This page records a search among 10 crystals that contain germanium for an effective electron mass of 1.238 mₑ, with a tolerance of 0.050 mₑ. Each candidate is calculated in turn with PBE in VASP 6.6.1. From previous calculations, the band gap of each candidate is as follows.

```
candidate    structure  band gap (eV)
Ge2SnN4           Imma           0.48
Li4SiGeTe6          Cm           0.77
Be2SiGeAs4         I-4           0.58
MgZnGeO4    I2_12_12_1           2.49
CaHgGeSe3          P-6           0.67
TiGeO4          P2_1/c           1.47
WGeO4             Pnna           1.43
Si3Ge            P-3m1           0.42
Ge3C5            P-43m           1.01
ZrGeO4            Cmmm           1.30
```

The choice is guided by earlier results for crystals that contain germanium, in which candidates with a larger band gap mostly have a larger effective electron mass.

The first candidate is Li4SiGeTe6, and its effective electron mass comes out as 0.514 mₑ. This is below the target, so we move to a crystal with a larger band gap, namely ZrGeO4 (1.30 eV), which gives 0.357 mₑ. Contrary to the rule of thumb, ZrGeO4 takes us further from the target. The band gap evidently does not decide everything, and we carry on. Since the value is too low, a crystal with a larger band gap comes next. That is TiGeO4, at 1.47 eV, and it yields 1.266 mₑ. This crystal is the one sought, which ends the search after three runs.